## Search for a target band gap among crystals that contain tin

The aim is to find, among 11 crystals that contain tin, a crystal whose band gap equals 2.353 eV to within 0.090 eV. Candidates are evaluated successively by PBEsol+D3(BJ) calculations with GPAW. Structural relaxation preceded the present calculations and was carried out with r2SCAN.

The table below lists the previously known mean atomic mass of each candidate.

| candidate | mean atomic mass (u) |
|---|---|
| ZnCdSn2As4 (I-4) | 89.36 |
| Ca3SnO (Pm-3m) | 50.99 |
| AuSn4 (Ccce) | 134.36 |
| SnSiO4 (Pmma) | 35.13 |
| GeSn3O8 (Immm) | 46.40 |
| ZnSn2O3 (Cmm2) | 58.47 |
| CdCu4HgSn2Te8 (Amm2) | 114.09 |
| Cs2SnCl6 (Fm-3m) | 66.36 |
| SnAsPS6 (R3) | 46.33 |
| ZnSn2PbO6 (R3) | 60.60 |
| Ge7Sn (Amm2) | 78.39 |

Among crystals that contain tin, previous calculations indicate that a higher mean atomic mass generally accompanies a smaller band gap, and the selection is made accordingly.

1. The first candidate is Ca3SnO, with a calculated band gap of 0.000 eV.
2. With the result too low, SnSiO4 is selected for its lower mean atomic mass (35.13 u). Its calculated value is 2.342 eV.

Its result meets the target of 2.353 eV, so this is the crystal that was looked for.